A target longitudinal speed of sound among crystals that contain nitrogen

Out of 12 crystals that contain nitrogen, we want the one with a longitudinal speed of sound of 6.07 km/s, within 0.10 km/s. Candidates are calculated in turn with MACE-MPA-0, using MACE.

Here is the volume per atom of each candidate, as found in earlier calculations.

| candidate | structure | volume per atom (Å³) |
|---|---|---|
| ScAl2GaN4 | P3m1 | 11.8 |
| Ti2W2C3N | Fmm2 | 10.3 |
| ScGa3In2N6 | P31m | 13.6 |
| Al3AsPN | Cm | 17.4 |
| Zr3MoN2 | Imm2 | 15.3 |
| Nb3CrN4 | C2/m | 10.5 |
| ScAlGaN3 | P3m1 | 9.9 |
| Zr3NbW2N6 | Cm | 11.6 |
| NbMoN2 | Pmma | 10.5 |
| Ga2B2SbAsN2 | Pm | 14.3 |
| Zr5NbN6 | P-3m1 | 12.0 |
| Zr3MoN4 | P-6m2 | 11.8 |

Among crystals that contain nitrogen, a larger volume per atom has mostly gone with a lower longitudinal speed of sound in earlier results. That guides which candidate we try. We start with ScAlGaN3: 8.57 km/s. That is too high, so the next pick has a larger volume per atom: Zr3MoN2, at 15.3 Å³. It gives 6.09 km/s. This is the crystal we were after, found after two runs.